We want to find the pressure at which the density of SnPbTeS (P4/mmm) reaches 6.979 g/cm³, within 0.020 g/cm³. To answer this, we run calculations with PW91 in Quantum ESPRESSO. We can only run the calculations at 0, 1, 2 and 3 GPa.

We begin with a run at 0 GPa, which gives 6.583 g/cm³. So far the result is too low. We know that pressure raises the density. This points to 1 GPa, which yields 6.724 g/cm³. We fit a straight line to the last two runs and find the target at roughly 2.8 GPa. Running at 3 GPa, the nearest available setting, gives 6.982 g/cm³. This lies within the tolerance of the target, so the search ends after three runs.